Locating a wanted density of states near the Fermi level among crystals of space group P4/mmm that contain ruthenium

The task in this entry is to find, among 8 crystals of space group P4/mmm that contain ruthenium, one whose density of states near the Fermi level is 0.776 states/eV per atom within 0.020 states/eV per atom. Each candidate is calculated separately with LAK in VASP. The structures used here had been relaxed beforehand with PBE, not with the method of the calculations themselves. Each candidate's mean atomic mass is given below. These values are known before the search starts.

<table>
<tr><th>candidate</th><th>mean atomic mass (u)</th></tr>
<tr><td>TiTaRu2</td><td>107.74</td></tr>
<tr><td>BaSrRu2O6</td><td>52.31</td></tr>
<tr><td>AlNi6Ru</td><td>60.03</td></tr>
<tr><td>NiRu</td><td>79.88</td></tr>
<tr><td>Mn6PtRuN2</td><td>65.38</td></tr>
<tr><td>Al2RhRu</td><td>64.49</td></tr>
<tr><td>Co3NiRu4</td><td>79.97</td></tr>
<tr><td>La2AlRuO6</td><td>50.19</td></tr>
</table>

In earlier results for crystals of space group P4/mmm that contain ruthenium, crystals with a higher mean atomic mass mostly had a higher density of states near the Fermi level. I rely on this when picking the next candidate.

I start with La2AlRuO6 and obtain 0.250 states/eV per atom.

Since the result lies below the target, I choose a candidate with a higher mean atomic mass. It is Co3NiRu4 (79.97 u), and the result is 0.764 states/eV per atom.

With this result the crystal matches the target, and I stop.